Finding a crystal with a chosen density among crystals of space group I-4

We search 11 crystals of space group I-4 for a density of 5.17 g/cm³, within 0.20 g/cm³, calculating one candidate at a time with SevenNet-l3i5+D3(BJ) in SevenNet 0.13.0. We already know the mean atomic mass of every candidate, so we list it here:

\begin{tabular}{lr}
\hline
candidate & mean atomic mass (u) \\
\hline
ScZrTiTaO8 & 41.1 \\
Ga2CdSe4 & 81.1 \\
AlInCu2Se4 & 73.1 \\
GaIn4Sb5 & 113.8 \\
AlPO4 & 20.3 \\
Zn4SiGeO8 & 35.0 \\
Al4GaP5 & 33.3 \\
ScTaGe2O8 & 41.6 \\
BPO4 & 17.6 \\
GaIn4N5 & 59.9 \\
Ge5SnN8 & 42.4 \\
\hline
\end{tabular}

Among crystals of space group I-4, a higher mean atomic mass mostly goes with a higher density, judging by earlier results. That guides our choice here.

Our first calculation, for AlPO4, gives a density of 2.22 g/cm³. Since we're below the target, we try Ga2CdSe4, with its higher mean atomic mass of 81.1 u. It gives 5.26 g/cm³. That matches what we want, so this crystal is our answer.